The formation energy of 13 crystals that contain hafnium is calculated one candidate after another with PBE in VASP, until one is within 0.10 eV/atom of -1.11 eV/atom.

For each candidate, the mean nearest-neighbour distance is already known from earlier calculations and is shown in the table.

```
candidate,mean nearest-neighbour distance (Å)
HfNbC2 (C2/c),2.2649
HfCo2 (cubic Laves),2.5674
HfSi2Ge3 (Cm),2.4537
Hf2TiMoSi4 (Pm),2.5231
HfTa2NbN4 (Cmmm),2.2146
Ca2ZrHfO6 (P4mm),2.0982
HfCdSbN (P3m1),2.2734
HfTi3Si8 (C222),2.5562
Y2Sc2ZrHfO10 (Cm),2.0942
HfNb2VN4 (P-6m2),2.1852
Hf2PN (R-3m),2.3793
HfSi4GeN8 (Pm),1.7726
HfGeO4 (P2/c),1.9311
```

Among crystals that contain hafnium, a larger mean nearest-neighbour distance has mostly gone together with a higher formation energy in earlier results, and the choice was made accordingly.

For the first candidate, Ca2ZrHfO6, the result is -3.26 eV/atom. Since the value is too low, the next candidate should have a larger mean nearest-neighbour distance. HfTi3Si8 (2.5562 Å) is chosen and gives -0.53 eV/atom. A straight line through the last two results puts the target at a mean nearest-neighbour distance of about 2.4589 Å. Of the candidates left, HfSi2Ge3 comes nearest, with 2.4537 Å, and it gives 0.14 eV/atom. The result for HfSi2Ge3 moved away from the target, against the rule of thumb. The mean nearest-neighbour distance therefore does not determine the result alone. Since the value is too high, the next candidate should have a smaller mean nearest-neighbour distance. HfNb2VN4 (2.1852 Å) is chosen and gives -1.15 eV/atom. The search ends here, as this crystal fits the target. In total, four runs were made.